**Selecting a crystal from crystals that contain gallium by its volume per atom**

Which of 12 crystals that contain gallium has a volume per atom of 12.86 Å³, within 0.60 Å³? To answer this, the volume per atom was calculated one candidate at a time using LDA in CP2K 2026.2.

The table below lists the known mean atomic mass of all the candidates.

| candidate | structure | mean atomic mass (u) |
|---|---|---|
| YScGaInN4 | P2/m | 46.8 |
| Ti2GaTlS6 | Pmm2 | 56.2 |
| Ga2GeTe4 | R-3m | 103.2 |
| Al2GaB3P6 | P3m1 | 28.5 |
| AlGa2As2P | C2 | 57.9 |
| GaInSb2 | R-3m | 107.0 |
| GaInS2 | R3m | 62.2 |
| Al2Ga3AsN4 | R3m | 39.4 |
| Ti2GaC | P6_3/mmc | 44.4 |
| Ga2In4As5P | P3m1 | 83.7 |
| AlGa4Sb5 | R3m | 91.5 |
| AlGaIn2Sb3As | Amm2 | 95.8 |

Earlier results for crystals that contain gallium show that those with a higher mean atomic mass mostly also have a larger volume per atom, and this trend was used to guide the choice of candidates.

Starting with GaInS2, the volume per atom comes out as 22.60 Å³. The result is too high, which points to a lower mean atomic mass. The next candidate is therefore Al2Ga3AsN4, with a mean atomic mass of 39.4 u, and it gives 12.82 Å³. That is within the tolerance, which identifies this crystal as the one being searched for.